The search asks which of 11 films with (010) faces has an ionisation energy of 5.391 eV, within 0.060 eV. The ionisation energy is calculated with PBE in Quantum ESPRESSO, one candidate at a time.

Earlier calculations supply the band gap of the candidates, and the table below gathers these values.

| candidate | crystal structure | film | band gap (eV) |
|---|---|---|---|
| Al4SbAs3(010) | Cm | 10.4 Å | 0.71 |
| InCuSeS(010) | Cc | 8.1 Å | 0.63 |
| SiO2(010) | Pna2_1 | 7.1 Å | 3.61 |
| Al2InP3(010) | Imm2 | 12.0 Å | 1.12 |
| ZnCdHgS3(010) | Cm | 4.1 Å | 1.87 |
| Ga4As3P(010) | Cm | 6.0 Å | 0.38 |
| Cd3TeSeS(010) | Imm2 | 11.1 Å | 1.04 |
| Li2ScBiS4(010) | C2/m | 3.8 Å | 2.87 |
| HfTi2Si3C6(010) | Cm | 9.7 Å | 0.67 |
| GaIn2AsP2(010) | Imm2 | 6.2 Å | 0.39 |
| Sc4AlInN6(010) | Cmmm | 20.2 Å | 0.45 |

For films with (010) faces, earlier results show that the band gap and the ionisation energy mostly rise together, with a larger band gap usually meaning a higher ionisation energy. This pattern guided which candidates were tried.

The first candidate is Li2ScBiS4(010), which gives 5.817 eV. Being above the target, this calls for a smaller band gap. The next candidate is therefore Al2InP3(010), whose band gap of 1.12 eV leads to 5.529 eV. To bring the value down, the search turns to Al4SbAs3(010), which has a smaller band gap of 0.71 eV. Its result is 5.147 eV. A linear estimate from the last two results suggests a band gap of about 0.97 eV. Among the crystals not yet calculated, Cd3TeSeS(010) is the closest, at 1.04 eV, and its result is 5.391 eV. With this the search ended, since this crystal meets the target of 5.391 eV, after four runs in total.